We seek, among 12 crystals of space group Cm that contain antimony, one whose longitudinal speed of sound is 3.82 km/s within 0.08 km/s, calculating the longitudinal speed of sound of one candidate at a time with PBE in VASP. Earlier calculations give the following values of volume per atom for the candidates.

| candidate | volume per atom (Å³) |
|---|---|
| Al4SbAs2P | 24.4 |
| GaIn3Sb4 | 34.9 |
| AlGa2InSb4 | 31.6 |
| In3SbAsP | 30.7 |
| AlGaSbAs | 26.7 |
| AlGaIn2Sb4 | 33.3 |
| Mg6SbAs3 | 23.0 |
| Al3SbAsP | 24.7 |
| Al4Sb2AsP | 25.9 |
| Al6Sb5P | 28.4 |
| Ga3SbAsP | 24.8 |
| Al2GaInSb4 | 31.6 |

Trend for crystals of space group Cm that contain antimony from earlier results: larger volume per atom, mostly lower longitudinal speed of sound. The candidates are chosen accordingly.

Run 1, Mg6SbAs3: 4.11 km/s.

Above the target, so the choice moves to a larger volume per atom. Al4SbAs2P (24.4 Å³) gives 5.73 km/s.

With Al4SbAs2P, the result moved away from the target. The rule of thumb fails here, so volume per atom is not the only factor. The search continues. Since the last result is too high, the next candidate has a larger volume per atom: AlGaIn2Sb4, at 33.3 Å³, giving 3.77 km/s.

The target is 3.82 km/s, and this crystal meets it. Total: three runs.